Finding the share of Ga replaced by Al that gives GaSb (zinc blende) a chosen band gap

The task is to find the share of Ga replaced by Al at which the band gap of GaSb (zinc blende) reaches 0.50 eV, within 0.05 eV. Calculations with r2SCAN in GPAW answer it. Settings are fixed in advance. They are 0, 25, 50, 75 and 100 %, and runs are possible at these only.

The first run is at 25 %. It gives 0.74 eV. Too high so far. To find the direction, the next run is at 75 %. The result is 0.79 eV. The last step went the wrong way. The next run is at 0 %, on the other side. It gives 0.49 eV. This lies within the tolerance. The search took three runs. Exactly 0.50 eV would lie at about 1.0 %. This follows from interpolation between the runs.